The question is which share of Al replaced by Ga brings the density of Al4TeSeS2 (Pm) to 4.43 g/cm³, within 0.07 g/cm³. Calculations with PBEsol in GPAW 26.7.0 answer it. The available settings are limited to 0, 25, 62.5, 75 and 100 %.

The first run, at 62.5 %, gives 3.89 g/cm³. Too low. With one run the direction is unknown, so a second run is made at 0 %: 3.03 g/cm³. Wrong direction. The next run, at 100 %, gives 4.41 g/cm³. The target is 4.43 g/cm³, and this result is within tolerance. The search ends after three runs.